The search asks which of 11 crystals of space group P-3m1 that contain sulfur has a maximum zone-centre phonon frequency without LO shift of 290.44 cm⁻¹, within 6.00 cm⁻¹. The maximum zone-centre phonon frequency without LO shift is calculated with r2SCAN in VASP 6.6.1, one candidate at a time. For each candidate, the mean nearest-neighbour distance is already available from earlier calculations and is collected in the table that follows.

| candidate | mean nearest-neighbour distance (Å) |
|---|---|
| AlAuS2 | 2.52 |
| Zr2SN2 | 2.28 |
| KIrS2 | 2.60 |
| MgCd2Se2S | 2.74 |
| La2TeS2 | 2.96 |
| MgSn2Se2S | 2.84 |
| Pb3SeS2 | 3.01 |
| MgPb2Se2S | 2.88 |
| Ge3SeS2 | 2.72 |
| Y2S3 | 2.72 |
| Ca2MgS3 | 2.74 |

For crystals of space group P-3m1 that contain sulfur, earlier results show that the mean nearest-neighbour distance and the maximum zone-centre phonon frequency without LO shift mostly move in opposite directions, with a larger mean nearest-neighbour distance usually meaning a lower maximum zone-centre phonon frequency without LO shift. This pattern guided which candidates were tried. The search starts with La2TeS2, whose maximum zone-centre phonon frequency without LO shift comes out at 248.98 cm⁻¹. Since the value lies below the target, the search moves to a smaller mean nearest-neighbour distance and takes MgPb2Se2S (2.88 Å), which yields 260.02 cm⁻¹. The value falls short, so MgCd2Se2S is calculated next, as its mean nearest-neighbour distance of 2.74 Å is smaller. This gives 290.30 cm⁻¹. The calculation for MgCd2Se2S gives 290.30 cm⁻¹, which meets the target, so the search ends here after three runs.